For MgTe (P6_3/mmc), the pressure is sought at which the change in volume per atom comes to -8.0 % (within 0.5 %). The runs use LDA in GPAW. Runs are possible only at the following settings: 2, 4, 6 and 8 GPa.

The search starts at 2 GPa, which gives -4.3 %.

With the first run at the edge of the range already too high, the remaining candidates all lie on one side. The next is 4 GPa, with -7.8 %. That is within the tolerance. The search stops here, after two runs.